At what strain along [0001] under uniaxial stress does Sb2TeSe2 (R-3m) reach a band gap of 0.61 eV, to within 0.01 eV? Calculations with r2SCAN+D3(BJ) in the unnamed code can settle this. Only the following settings are available for the runs: -2, -1, 0, +1 and +2 %.

Starting at 0 %, the run gives 0.50 eV. Too low, but a single run doesn't show the trend. A second run at −2 % gives 0.39 eV. A straight line through the last two runs reaches the target at about +2.0 %. The nearest available setting is +2 %, which gives 0.61 eV. That is within the tolerance, so the search stops here.